For BaSrTi2O6 (I4mm), we look for the biaxial strain in the (100) plane that brings the density to 5.70 g/cm³, to within 0.02 g/cm³, using PBEsol calculations in VASP. Runs can be done only at -2, -1, 0, +1 and +2 %, and at no other settings.

The first run, at +1 %, gives 5.53 g/cm³.

The current value is too low. It is known that stretching a crystal usually lowers its density, so -1 % is the sensible next setting. It gives 5.69 g/cm³. This result is within tolerance, and the search is done.